# Which biaxial strain in the (001) plane gives NbCoSn (half-Heusler) the density we want

What biaxial strain in the (001) plane puts the density of NbCoSn (half-Heusler) at 8.63 g/cm³? Within 0.02 g/cm³ is good enough. We try settings one by one with r2SCAN in GPAW. The choices are -1.5, -0.75, 0, +0.75 and +1.5 %. Those are the only settings we can run.

At -0.75 %, the result is 8.71 g/cm³. That's our starting point. Our value is too high. Because stretching a crystal usually lowers its density, the next step is 0 %. It gives 8.62 g/cm³. That is inside the tolerance. We end the search after two runs. If we interpolate between the runs, we'd hit exactly 8.63 g/cm³ at about -0.083 %.